Determination of the pressure that sets the volume per atom of AlP (zinc blende)

For AlP (zinc blende), the pressure is varied until the volume per atom equals 19.661 Å³ within 0.070 Å³. Each run uses rSCAN in VASP 6.6.1. The available settings are restricted to 0, 2, 4, 6 and 8 GPa.

The search starts at 0 GPa, which gives 20.431 Å³.

With the result too high, the search turns to the side indicated by physics: pressure lowers the volume per atom. Accordingly, 2 GPa is run next and returns 20.007 Å³.

Fitting a straight line to the last two results puts the target near 3.6 GPa. The run is made at 4 GPa, the nearest available setting, and gives 19.621 Å³.

The value is within the tolerance. The search ends.